The question is which of 14 niobium-doped crystals has a maximum gap near the Fermi level of 4.2 eV, within 0.1 eV. I calculate the maximum gap near the Fermi level with r2SCAN in VASP, one candidate at a time. Earlier calculations give the distance to the site's neighbours for each candidate, listed below.

```
candidate,crystal structure,defect,mean distance to neighbours (Å)
HfWO5,Cc,"Nb-doped, cell of 28 atoms",2.02
SrTa2O6,P4/mmm,"Nb-doped, cell of 36 atoms",1.99
BaWO4,I4_1/a,"Nb-doped, cell of 24 atoms",1.86
W3MoO12,Pmm2,"Nb-doped, cell of 32 atoms",1.93
ZrHf3O8,Amm2,"Nb-doped, cell of 24 atoms",2.01
LuYTa2O8,C2,"Nb-doped, cell of 24 atoms",1.89
Zr3SiO8,Cmmm,"Nb-doped, cell of 24 atoms",2.08
LiPF6,R-3,"Nb-doped, cell of 32 atoms",1.90
MgWO4,P2/c,"Nb-doped, cell of 24 atoms",2.03
YVO4,I4_1/amd,"Nb-doped, cell of 36 atoms",1.83
ZrHf2SnO8,Pmmm,"Nb-doped, cell of 24 atoms",2.07
Na2WO4,spinel,"Nb-doped, cell of 28 atoms",1.86
WO3,P-42_1m,"Nb-doped, cell of 32 atoms",1.98
MgCdSn2O6,R3,"Nb-doped, cell of 40 atoms",2.02
```

For niobium-doped crystals, earlier results show the maximum gap near the Fermi level mostly falling as the distance to the site's neighbours rises. I use this to pick the next candidate. First comes Nb-doped BaWO4. Its maximum gap near the Fermi level is 4.7 eV. The value is too high. Next is Nb-doped LuYTa2O8, with a larger distance to the site's neighbours of 1.89 Å, and it gives 4.2 eV. This lies within the tolerance, so the search ends with this crystal after two runs.